Which of these 11 point defects in crystals that contain sulfur has a change in volume per atom of −2.0 %, to within 0.2 %? To find out, we calculate the change in volume per atom for one candidate at a time, using PBE+D3(BJ) in the unnamed code. The following table gives one value per candidate: its distance to the site's neighbours, as found in earlier calculations.

```
candidate   crystal structure                                                                defect  mean distance to neighbours (Å)
WMoSe2S2                P-6m2                                            Bi-doped, cell of 24 atoms                           2.8539
SiS2                   P2_1/c                                             B-doped, cell of 36 atoms                           1.9342
PtSeS                    C2/m                                                              8.33% Sb                           2.6263
TaNbTe2S2               P-6m2                                                                25% Br                           2.6416
WS2                  P6_3/mmc  Sb-doped, +2.4% biaxial strain in the (0001) plane, cell of 24 atoms                           2.7565
Ga2In2Se3S               P3m1    Si-doped, +1% biaxial strain in the (0001) plane, cell of 32 atoms                           2.4469
NbWSeS3                  P3m1                                             V-doped, cell of 24 atoms                           2.4356
HfSnSe2S2                P3m1                                            Sb-doped, cell of 24 atoms                           2.9006
TaMoS4                  P-6m2                                                              6.25% Cl                           2.4814
V2W2SeS7                   Pm                                            Sb-doped, cell of 24 atoms                           2.5551
Pt3SnSe6S2               P3m1                                            As-doped, cell of 48 atoms                           2.5160
```

Earlier calculations on point defects in crystals that contain sulfur show a trend that guides our choice: crystals of this kind with a larger distance to the site's neighbours mostly have a larger change in volume per atom.

Our first choice is As-doped Pt3SnSe6S2, and the calculation gives −0.3 %. To bring the value down, a crystal with a smaller distance to the site's neighbours is needed. V-doped NbWSeS3, with a distance to the site's neighbours of 2.4356 Å, gives −1.2 %. The result is above the target. Moving to a smaller distance to the site's neighbours leads to B-doped SiS2, whose distance to the site's neighbours is 1.9342 Å. The calculation gives −1.9 %. This matches the target of −2.0 %, so this crystal is the one we were looking for. The search took three runs.